Which of 13 crystals that contain tellurium has a Young's modulus within 3 GPa of 52 GPa? Candidates are calculated one by one with PET-OMat-S in UPET 0.3.1. For each candidate, the volume per atom from earlier calculations is given below.

| candidate | volume per atom (Å³) |
|---|---|
| Cu6Te2SeS3 (P3m1) | 20.35 |
| Sm2TeS2 (P-3m1) | 28.22 |
| Mg4TeSeS2 (Imma) | 20.81 |
| Cd4TeSe2S (P1) | 30.43 |
| Fe8Te6SeS (Amm2) | 22.14 |
| BiSb3Te5Se (Cm) | 35.07 |
| Pb8Te3SeS4 (Pm) | 30.50 |
| Mg5Te4S (R3m) | 32.05 |
| Ge6Te2Se3S (C2/m) | 24.05 |
| Sn4TeS3 (Pm-3m) | 27.20 |
| CoAuTe4 (P2_1/c) | 24.36 |
| Li4SiGeTe6 (Cm) | 30.83 |
| WMoTeO9 (P3m1) | 14.00 |

The candidates are crystals that contain tellurium. For such crystals that contain tellurium, earlier results link a larger volume per atom with a lower Young's modulus in most cases. The choice relies on this link. For the first candidate, Mg4TeSeS2, the Young's modulus comes out as 98 GPa. To bring the value down, CoAuTe4 is calculated next, with a larger volume per atom of 24.36 Å³. It yields 52 GPa. This crystal is the one that was looked for, and the search ends here.